At which biaxial strain in the (10-10) plane does the volume per atom of VSi2 (P6_422) reach 11.3 Å³, within 0.1 Å³? Calculations with LDA in the unnamed code answer this. Runs are possible only at -4.5, -3, -1.5 and 0 %.

First run: 0 %, giving 12.2 Å³.

So far the result is too high. Because stretching a crystal usually gives it more volume, the search turns to -3 %. The run there gives 11.6 Å³.

Drawing a straight line through the last two points puts the target near -4.5 %, so -4.5 % comes next and gives 11.3 Å³.

Target reached: -4.5 % gives 11.3 Å³, close enough to 11.3 Å³, after three runs in all.